The task is to find the share of W replaced by Ta at which the longitudinal speed of sound of WSiGe (Cm) reaches 6.13 km/s, within 0.03 km/s. We answer it with MACE-MPA-0 calculations in MACE. Here the available settings are 0, 25, 50 and 75 %, and results exist for no others.

We begin at 75 % and obtain 5.65 km/s. We started at one end of the available settings, and the value there is too low. Only the settings on the opposite side can help, so the next run uses 50 % and yields 5.89 km/s. On a straight line through the last two points, the target lies at about 25 %. The closest setting we can use is 25 %, and there the result is 6.13 km/s. Since this lies within the tolerance of the target value, we stop here, having made three runs in total.